This search went through 10 crystals that contain calcium to find one with a band gap of 1.009 eV, within 0.200 eV, with the band gap obtained for each candidate in turn from LDA calculations in FLEUR MaX-R8.1. Structural relaxation had been carried out earlier with PBEsol, and the relaxed structures were used as given.

The table below gives the mean atomic mass of every candidate, which was known beforehand.

```
candidate                  mean atomic mass (u)
Ca4Sb2Se (P-6m2)                           69.0
CaMgO2 (P4/mmm)                            24.1
CaCl2 (fluorite)                           37.0
Ca2ZnCl2O2 (I4/mmm)                        35.5
Ca3Te2Se (P-6m2)                           75.7
BaCaCl2F2 (R3m)                            47.7
CaPb3 (Cu3Au type)                        165.4
CaNi2P2 (I4/mmm)                           43.9
SrCaSbI (Pmmm)                             94.1
CaTiO3 (cubic perovskite)                  27.2
```

Previous results for crystals that contain calcium pointed to a smaller band gap in those with a higher mean atomic mass, and this served as the guide for the search.

The calculation for the first candidate, CaPb3, gave 0.000 eV.

The value fell short of the target, so the search turned to a crystal with a lower mean atomic mass, SrCaSbI at 94.1 u. The result was 0.000 eV.

The result was below the target, and we moved to a lower mean atomic mass with Ca4Sb2Se (69.0 u), which gave 1.068 eV.

This was the crystal we had been looking for, and the search ended there.